Our goal is a maximum zone-centre phonon frequency without LO shift of 270.6 cm⁻¹, within 6.0 cm⁻¹, among 12 crystals that contain tellurium. We compute the maximum zone-centre phonon frequency without LO shift of one candidate after another with PBEsol in SIESTA. We already know the mean atomic mass of every candidate, as the table shows.

```
candidate	mean atomic mass (u)
MgZn2CdTe4 (Pm)	97
GeSnTeSe (Pmm2)	99
KNaGa2Te4 (I422)	89
LaTe (rock salt)	133
Mg2AlAuTe4 (I-42m)	98
CdHgTeS (P4/mmm)	118
Li2InPTe (P4/mmm)	57
InCuTeS (R3m)	85
NaMg2AlTe4 (I-42m)	76
ZnHg4Te4Se (I-4)	146
CdHg3TeS3 (P3m1)	117
Cd2TeSe (P4/mmm)	108
```

The choice follows a trend seen in earlier results for crystals that contain tellurium. Those with a higher mean atomic mass mostly have a lower maximum zone-centre phonon frequency without LO shift.

We begin the search with Cd2TeSe and obtain 153.2 cm⁻¹. We need a higher value, so we choose NaMg2AlTe4, with a lower mean atomic mass of 76 u. Its result is 315.4 cm⁻¹. A straight line through the last two results puts the target at a mean atomic mass of about 85 u. Of the candidates left, InCuTeS comes nearest (85 u), and it gives 269.1 cm⁻¹. The result lies within the tolerance of the target, which makes this the crystal we seek.